Setting the volume per atom of TiNi2PdSi4 (Pm) with the biaxial strain in the (001) plane: a worked example

We want the volume per atom of TiNi2PdSi4 (Pm) to equal 13.648 Å³, within 0.020 Å³. The setting we vary is the biaxial strain in the (001) plane. Each run is a PET-OMat-S calculation in UPET. Keep in mind that only a few settings are available. They are -3, -2, -1 and 0 %.

First we try 0 %. We obtain 13.885 Å³. The current value is too high. Here the physics helps, since stretching a crystal usually gives it more volume. The next setting is therefore -1 %. It gives 13.763 Å³. The last two runs define a straight line. That line hits the target near -1.9 %. We run at -2 %, the nearest setting, and obtain 13.662 Å³. The result is close enough to the target of 13.648 Å³. We can stop the search now.